## Which pressure gives MnTe (NiAs type) the wanted mean nearest-neighbour distance

Question: at which pressure does the mean nearest-neighbour distance of MnTe (NiAs type) reach 2.7583 Å, within 0.0030 Å? Answered by calculations with PBEsol in VASP. Settings that can be run are limited to 0, 1, 2 and 3 GPa.

Starting at 2 GPa, the result is 2.7360 Å.

Value too low at this point. Because pressure usually brings the atoms closer together, the correction points toward 1 GPa. Run at 1 GPa: 2.7585 Å.

That meets the target 2.7583 Å within tolerance. Search stopped after two runs.

For exactly 2.7583 Å, interpolation gives about 1.01 GPa.